### Finding the strain along [0001] under uniaxial stress that gives SiC (P6_3mc) a chosen volume per atom

The aim of this experiment is to find the strain along [0001] under uniaxial stress at which SiC (P6_3mc) has a volume per atom of 10.455 Å³, with a tolerance of 0.020 Å³. The runs use r2SCAN in VASP. Within this protocol, a run can be made at each of -1.5, 0, +1.5 and +3 %, and at no setting outside this list.

Run 1 is made at 0 %. It gives 10.316 Å³.

The value so far is too low. Since stretching a crystal usually gives it more volume, the next run moves to +1.5 %, which gives 10.448 Å³.

This value satisfies the tolerance, so the protocol stops at this point.